Using PET-OMat-S in UPET 0.3.1, we determine the strain along [11-20] under uniaxial stress at which Li2ZrN2 (P-3m1) attains an isotopically pure lattice thermal conductivity at 300 K of 10.2 W/(m K), to within 0.1 W/(m K). We compute this quantity only at -1, 0, +1 and +2 %.

At +1 %, the calculation yields 9.6 W/(m K).

This is too low, and a single run does not show which way to go, so we add a second run at 0 %, which gives 10.1 W/(m K). With this value inside the tolerance around the target of 10.2 W/(m K), the search concludes.